## Biaxial strain in the (001) plane as a control on the in-plane stress of In2IBr (Cm)

At which biaxial strain in the (001) plane would the in-plane stress of In2IBr (Cm) come to 0.71 GPa, within 0.08 GPa? We answered this with LDA runs in VASP 6.6.1. Runs were possible only at -2, -1, +1 and +2 %.

We started at -1 %, which gave -0.38 GPa. The result so far was too low. It is known that more stretching needs more tensile stress, so +1 % was chosen next and gave 0.36 GPa. A linear estimate from the last two runs put the target near +1.9 %, so we ran at +2 %, the closest setting available. It gave 0.70 GPa. It was within the tolerance, so the search stopped there.